Out of 12 crystals that contain indium, I looked for one with a band gap of 1.51 eV, within 0.08 eV. Each candidate was calculated in turn using r2SCAN+rVV10 in the unnamed code. For each candidate, the known mean atomic mass is shown in the table below.

<table>
<tr><th>candidate</th><th>structure</th><th>mean atomic mass (u)</th></tr>
<tr><td>In3Se</td><td>Cu3Au type</td><td>106</td></tr>
<tr><td>InAs</td><td>zinc blende</td><td>95</td></tr>
<tr><td>InSb</td><td>Fm-3m</td><td>118</td></tr>
<tr><td>InP</td><td>zinc blende</td><td>73</td></tr>
<tr><td>InSe</td><td>C2/m</td><td>97</td></tr>
<tr><td>InF3</td><td>R-3c</td><td>43</td></tr>
<tr><td>In2O3</td><td>corundum</td><td>56</td></tr>
<tr><td>InSe</td><td>P-6m2</td><td>97</td></tr>
<tr><td>In2Se3</td><td>P-3m1</td><td>93</td></tr>
<tr><td>LiInTe2</td><td>chalcopyrite</td><td>94</td></tr>
<tr><td>InSe</td><td>P6_3/mmc</td><td>97</td></tr>
<tr><td>CuInS2</td><td>chalcopyrite</td><td>61</td></tr>
</table>

In earlier results for crystals that contain indium, the mean atomic mass and the band gap mostly move in opposite directions, with a higher mean atomic mass going with a smaller band gap, and this guided the choice.

First, CuInS2 was calculated, and the result is 0.36 eV. The value is below the target, so the next candidate has a lower mean atomic mass. This is InF3 (43 u), which gives 5.12 eV. A linear estimate based on the last two results suggests a mean atomic mass of about 57 u. Of the remaining crystals, In2O3 (56 u) lies nearest to this, and its result is 1.81 eV. The search therefore ended without a match. On the basis of the results so far and the rule guiding the search, the crystal being sought should have a mean atomic mass between 56 u and 61 u, yet none of the untried candidates falls within that range. The closest result was that of In2O3, at 1.81 eV.